Among 10 crystals of space group P-43m, which one comes to a Debye temperature of 1534 K, within 10 K? To find out, PBE+D3(BJ) calculations are run in CP2K 2026.2, one crystal at a time. Here are the volumes per atom of all candidates, taken from earlier calculations.

<table>
<tr><th>candidate</th><th>volume per atom (Å³)</th></tr>
<tr><td>Al4AsP3</td><td>20.9</td></tr>
<tr><td>Cd4TeSe3</td><td>30.5</td></tr>
<tr><td>B4PN3</td><td>7.3</td></tr>
<tr><td>In4AsP3</td><td>26.5</td></tr>
<tr><td>GePb4C3</td><td>22.4</td></tr>
<tr><td>Zn4Te3Se</td><td>27.1</td></tr>
<tr><td>Al4As3P</td><td>22.2</td></tr>
<tr><td>Al4SbP3</td><td>22.2</td></tr>
<tr><td>Al4Sb3As</td><td>27.5</td></tr>
<tr><td>Ga4As3P</td><td>22.4</td></tr>
</table>

Among crystals of space group P-43m, a larger volume per atom has mostly gone with a lower Debye temperature in earlier results. The search uses this to pick candidates.

First calculated: In4AsP3, giving 273 K.

Since the value lies below the target, we take B4PN3, whose volume per atom is smaller at 7.3 Å³. Its result is 1527 K.

So this crystal meets the target 1534 K, and no further candidates need to be checked.